Problem: which of 9 crystals of space group I-42m has a minimum direct gap of 2.94 eV within 0.10 eV? The minimum direct gap is calculated one candidate at a time with r2SCAN+D3(BJ) in GPAW. Crystal structures were relaxed beforehand with r2SCAN. Values of mean atomic mass, already known for all candidates, are as follows.

| candidate | mean atomic mass (u) |
|---|---|
| CaCu2GeSe4 | 69.46 |
| Mg2AlAgTe4 | 86.73 |
| Mg2AlAuTe4 | 97.87 |
| Cu2HgI4 | 119.33 |
| NaMg2AlTe4 | 76.12 |
| Cu2HgSiTe4 | 108.27 |
| CdCu2GeSe4 | 78.50 |
| Na2SrGeS4 | 41.81 |
| CdCu2SnTe4 | 108.58 |

In earlier results for crystals of space group I-42m, the minimum direct gap mostly falls as the mean atomic mass rises: a higher mean atomic mass goes with a smaller minimum direct gap. The candidates are chosen accordingly.

The first candidate is Mg2AlAgTe4, with a minimum direct gap of 2.31 eV. The value is below the target, which calls for a lower mean atomic mass. NaMg2AlTe4, at 76.12 u, gives 2.88 eV. This crystal is the one sought, and the search ends after two runs.